Here it is shown how the biaxial strain in the (010) plane can be found at which the strain normal to the plane of Tl2BiSbSe4 (C2/m) equals -1.31 % to within 0.10 %. Each run is a calculation with PBEsol in VASP. The choice of settings is limited, since a run can be set up only at -2, -1, +1 and +2 %.

The search is started at -2 %, where 1.45 % is obtained.

A value that is too high has been obtained. As a crystal that is stretched in a plane usually gets thinner across it, the next run is made at +1 %. This run yields -0.68 %.

A linear estimate from the last two runs puts the target at about +1.9 %. Since the nearest setting that can be used is +2 %, the next run is made there. It gives -1.34 %.

The value of -1.34 % found at +2 % lies within the tolerance, so the search is finished after three runs.